## Finding the right pressure for a chosen mean nearest-neighbour distance in Al10WMo (P312)

The goal is a mean nearest-neighbour distance of 2.674 Å for Al10WMo (P312), give or take 0.004 Å. The question is what pressure gets there. We use LDA calculations in VASP 6.6.1 to find out. Runs were possible at a fixed set of settings only. These were 0, 4, 8, 12 and 16 GPa.

A first calculation at 12 GPa gives 2.656 Å. It is known that pressure usually brings the atoms closer together. With the value too low, the search turns to 8 GPa. The result there is 2.675 Å. The target is reached, and the search ends after two runs. Between the runs, interpolation places the exact target of 2.674 Å at around 8.21 GPa.